At what pressure does the lattice parameter c of Sr2TiMnO6 (P4/mmm) reach 7.770 Å, within 0.008 Å? To be settled by PET-OMat-S calculations in UPET. Calculations are limited to the settings 0, 4, 8 and 12 GPa.

At 8 GPa the result is 7.655 Å.

The result is too low, and pressure usually shortens the lattice parameters. Moved to 4 GPa accordingly, which gives 7.709 Å.

Drawing a straight line through the last two points puts the target near −0.5 GPa. The closest setting on offer is 0 GPa. Result: 7.769 Å.

That meets the target of 7.770 Å within tolerance. No further runs needed.